At which share of Te replaced by S does the lattice parameter c of Cd4Te3Se (Amm2) come to 12.44 Å, within 0.05 Å? This was determined from PBEsol calculations in VASP. Apart from 0, 33.3, 66.7 and 100 %, no settings are accessible to the runs.

The initial run was done at 66.7 % and yields 12.09 Å. Because the value lies below the target and the direction is unknown after one run, a run at 100 % followed. It gives 11.78 Å. From a straight line through the two most recent results, the target should be met near 29 %. The run was made at 33.3 %, the nearest possible setting, giving 12.44 Å. That lies within the tolerance, and no further runs were needed.

The table below lists every run mentioned above, in the sequence in which the runs were made.

```
share replaced (%)  c (Å)
66.7                12.09
100                 11.78
33.3                12.44
```